At which biaxial strain in the (0001) plane does the density of NaLiNb2O6 (R3) come to 4.33 g/cm³, within 0.01 g/cm³? We determine this with PBEsol in VASP. Only the settings 0, +1.2, +2.4 and +3.6 % are open to calculation.

The first run, at +1.2 %, gives 4.49 g/cm³.

So far the result is too high, and stretching a crystal usually lowers its density. The search therefore continues with +2.4 % and obtains 4.41 g/cm³.

A linear estimate from the last two runs places the target near +3.6 %. We run at +3.6 %, the closest setting available, and obtain 4.33 g/cm³.

This lies within the tolerance of the target, so the search ends.